For Al2GaInSb4 (Pmm2), the question is which pressure yields a density of 5.264 g/cm³ within 0.020 g/cm³. Calculations with PET-OMAD-S, carried out in UPET, provide the answer. No settings other than 0, 1, 2, 3 and 4 GPa were considered in the runs.

Starting at 0 GPa, the result is 4.984 g/cm³. The current value is too low, and the physics offers a clear guide here: pressure raises the density. Following this, the search turns to 1 GPa, where the value is 5.084 g/cm³.

A linear estimate from the last two results places the target near 2.8 GPa. We therefore run at 3 GPa, the closest available setting, and obtain 5.269 g/cm³. The value falls within the tolerance, and the search stops here, having used three runs.

The following table summarizes each of the runs described above, in order of execution.

| pressure (GPa) | density (g/cm³) |
|---|---|
| 0 | 4.984 |
| 1 | 5.084 |
| 3 | 5.269 |